We search 11 crystals of two elements for a mean nearest-neighbour distance of 2.0559 Å. The tolerance is 0.0300 Å. Candidates are calculated one at a time with r2SCAN-L in VASP 6.6.1.

The table gives the known mean atomic mass of each candidate:

```
candidate         mean atomic mass (u)
V7Ru (Im-3m)                     57.21
HfCo (CsCl type)                118.71
GaSe (rock salt)                 74.35
AlAu2 (I4/mmm)                  140.31
Ga2Ru (P4/mmm)                   80.17
In2Ir (P4/mmm)                  140.62
Ti2N (rutile)                    36.58
NbN (NiAs type)                  53.46
Re3Sn (Pm-3n)                   169.34
AuRh3 (Cmmm)                    126.43
SnC7 (P-43m)                     25.35
```

Among crystals of two elements, a higher mean atomic mass mostly goes with a larger mean nearest-neighbour distance. Earlier results show this. It guides which candidate to try next.

Starting with Re3Sn, we obtain 2.6043 Å. Too high. The next choice is Ga2Ru, whose mean atomic mass is lower, at 80.17 u. Its result is 2.5478 Å. Above the target, so we move to a lower mean atomic mass. SnC7 (25.35 u) yields 1.7188 Å. The linear estimate from the last two results is a mean atomic mass of about 47.64 u. Among the remaining candidates, NbN is nearest, with 53.46 u. The result is 2.2154 Å. Drawing a straight line through the last two results gives about 44.43 u for the mean atomic mass. Of those left, Ti2N (36.58 u) is nearest: 2.0725 Å. This crystal is the one sought. The search took five runs.